La4Y2O9 (C2/m): the pressure at which a target lattice parameter c is reached

The question is at which pressure the lattice parameter c of La4Y2O9 (C2/m) reaches 8.7776 Å, within 0.0200 Å. It is answered by MACE-MPA-0 calculations in MACE 0.3.16. Runs may be carried out at 0, 5, 10 and 15 GPa, and at no other settings.

A starting run at 0 GPa yields 9.0444 Å.
It is known that pressure usually shortens the lattice parameters. With the current value too high, the search was therefore moved to 5 GPa, which gave 8.8995 Å.
A straight line through the last two runs reaches the target at about 9.2 GPa. The nearest available setting, 10 GPa, gives 8.7849 Å.
Since the tolerance is satisfied, the search stops at this point, after three runs.